# The maximum zone-centre phonon frequency without LO shift of crystals of three elements and the search for a target value

Among 9 crystals of three elements, we look for one whose maximum zone-centre phonon frequency without LO shift comes to 611 cm⁻¹, with a tolerance of 20 cm⁻¹. We compute the maximum zone-centre phonon frequency without LO shift candidate by candidate, using PET-OMAD-S in UPET 0.3.1. From earlier calculations, I already know the mean nearest-neighbour distance of every candidate:

| candidate | structure | mean nearest-neighbour distance (Å) |
|---|---|---|
| MgSn2S3 | Immm | 2.70 |
| Zn5Te2Se3 | R3m | 2.48 |
| Mg4ZnSb | R-3m | 2.75 |
| SrSnBi2 | I4/mmm | 3.43 |
| Ga4GeSn3 | I-42m | 2.69 |
| Zn3CdS4 | Cm | 2.34 |
| NbSbSe4 | Cmmm | 2.59 |
| Ba4Ta2O9 | P6_3/m | 2.15 |
| SnCN2 | Ima2 | 1.68 |

Earlier results for crystals of three elements show that those with a larger mean nearest-neighbour distance mostly have a lower maximum zone-centre phonon frequency without LO shift. I use this to guide the choice. Our first calculation treats SnCN2 and gives a maximum zone-centre phonon frequency without LO shift of 1260 cm⁻¹. Since the last value is too high, the next candidate is NbSbSe4, with a larger mean nearest-neighbour distance of 2.59 Å. We obtain 225 cm⁻¹. The last two results suggest, by a straight line, a mean nearest-neighbour distance of about 2.25 Å for the target. Among the candidates left, Zn3CdS4 (2.34 Å) is nearest, and its result is 328 cm⁻¹. To raise the result, we look for a crystal with a smaller mean nearest-neighbour distance. Ba4Ta2O9, at 2.15 Å, gives 778 cm⁻¹. For the target of 611 cm⁻¹, the rule and the results so far narrow the mean nearest-neighbour distance to the range between 2.15 Å and 2.34 Å. None of the remaining candidates lies in that range, so the search finds no crystal. Ba4Ta2O9's value of 778 cm⁻¹ is the closest I obtain.